We had 9 crystals of space group Ibam and wanted one with a minimum direct gap of 7.2 eV, give or take 0.1 eV. Each candidate took its own r2SCAN+rVV10 calculation in VASP, one after the other.

Earlier calculations had already given us the mean nearest-neighbour distance of all the candidates. They are listed here.

```json
[
  {"candidate": "SnS2", "mean nearest-neighbour distance (Å)": 2.419},
  {"candidate": "BeCl2", "mean nearest-neighbour distance (Å)": 2.028},
  {"candidate": "SiS2", "mean nearest-neighbour distance (Å)": 2.131},
  {"candidate": "SiTe2", "mean nearest-neighbour distance (Å)": 2.527},
  {"candidate": "SnSe2", "mean nearest-neighbour distance (Å)": 2.554},
  {"candidate": "GeSe2", "mean nearest-neighbour distance (Å)": 2.374},
  {"candidate": "CdCl2", "mean nearest-neighbour distance (Å)": 2.518},
  {"candidate": "GeS2", "mean nearest-neighbour distance (Å)": 2.228},
  {"candidate": "SiSe2", "mean nearest-neighbour distance (Å)": 2.284}
]
```

For crystals of space group Ibam, earlier results suggested that when the mean nearest-neighbour distance was larger, the minimum direct gap was mostly smaller. That steered the choice.

1. Our first calculation was for SnSe2 and gave a minimum direct gap of 1.8 eV.
2. It was too low, so we went for a crystal with a smaller mean nearest-neighbour distance. That was BeCl2, at 2.028 Å, and it came out at 7.2 eV.

This was the crystal we wanted, so we stopped there.